## Adjusting the share of Sn replaced by Ge to set the lattice parameter a of Sn3SeS5 (single layer)

For Sn3SeS5 (single layer), the aim was to find the share of Sn replaced by Ge at which the lattice parameter a came to 6.2289 Å, to within 0.0300 Å. This was done by calculations with PBE, using Quantum ESPRESSO. No settings other than 0, 33.3, 66.7 and 100 % could be used for the runs.

The first run, at 0 %, gave 6.4540 Å. The first run used the extreme setting at one end of the available range, and its value was already too high. Only settings on one side of it could therefore bring the value down, and the next run used 66.7 %, which gave 6.1655 Å. The target was bracketed by the runs at 0 % and 66.7 %. A run at 33.3 %, which lay between them, gave 6.3105 Å. Although the target of 6.2289 Å lay between the results of the adjacent settings 33.3 % and 66.7 %, neither result fell within the tolerance. 66.7 % came closest, giving 6.1655 Å. Interpolating linearly between the two results, the target would have been reached at about 52 %.